MgZn (P6_3/mmc): the biaxial strain in the (0001) plane at which a target volume per atom is reached

Sought is the biaxial strain in the (0001) plane at which MgZn (P6_3/mmc) has a volume per atom of 17.62 Å³ (within 0.04 Å³). Calculations with PBEsol in VASP are used for this. Only the settings -2, -1, 0, +1 and +2 % can be used for the runs.

A first run at 0 % gives 17.46 Å³.

It is known that stretching a crystal usually gives it more volume. With the current value too low, the search was therefore moved to +1 %, which gave 17.64 Å³.

This result is accepted, as it falls within the tolerance of the target. The search required two runs.